### Ni (bcc): adjusting the pressure to match a given Fermi velocity

We want the pressure that brings the Fermi velocity of Ni (bcc) to 2.952 ×10⁵ m/s, with a tolerance of 0.007 ×10⁵ m/s. To find it, we run calculations with LDA in GPAW at several settings. Keep in mind that results can be obtained for 0, 2.5, 5 and 10 GPa only, so those are the settings we can check.

The first run, at 5 GPa, gives 2.988 ×10⁵ m/s. Since the result is too high and one point says nothing about the trend, we also try 0 GPa. This gives 2.915 ×10⁵ m/s. Using a linear estimate through the last two points gives about 2.5 GPa. The nearest setting is 2.5 GPa, and there the value is 2.952 ×10⁵ m/s. That is within the tolerance of the target, so no further runs are needed.